At which biaxial strain in the (010) plane does the mean nearest-neighbour distance of NiCu2Ag (P2_1/m) come to 2.4929 Å, within 0.0020 Å? This is answered with calculations in the unnamed plane-wave code, using PBEsol. The available settings are limited to -3, -2, -1 and 0 %.

The search starts at 0 %. The result is 2.5056 Å. The last value was too high. It is known that stretching a crystal usually moves its atoms apart. We therefore try -1 %. With this setting the result is 2.4927 Å. This is within the tolerance of the target. The search stops here.